### Searching crystals of space group P-4m2 that contain phosphorus for a given Young's modulus

Which of 12 crystals of space group P-4m2 that contain phosphorus has a Young's modulus of 103 GPa, within 5 GPa? Candidates are calculated one at a time, using PET-OMat-S in UPET 0.3.1. Known values of the formation energy, from earlier calculations, are as follows:

| candidate | formation energy (eV/atom) |
|---|---|
| In4SbAsP2 | −0.1718 |
| Ti4Ni3P8 | −0.8057 |
| In2AsP | −0.2263 |
| Ga2AsP | −0.3679 |
| Co2PCl | −0.0524 |
| InAuP2 | 0.0478 |
| Ga2SbP | −0.2120 |
| Al2Ga3InP6 | −0.4460 |
| Li2HfCoP2 | −0.6947 |
| Al2AsP | −0.5482 |
| InB3P4 | −0.1290 |
| Ni2PBr | −0.1063 |

Earlier results cover crystals of space group P-4m2 that contain phosphorus. In these, the Young's modulus is mostly lower where the formation energy is higher. The search uses this as a guide.

Candidate one is Co2PCl. Result: 76 GPa. Too low. In2AsP, with a lower formation energy of −0.2263 eV/atom, comes next. It yields 73 GPa. The result for In2AsP moved away from the target. This goes against the rule of thumb. The formation energy alone does not decide the outcome. We need a higher value, so we choose Ga2AsP, with a lower formation energy of −0.3679 eV/atom. Its result is 105 GPa. This crystal meets the target of 103 GPa. The search stops.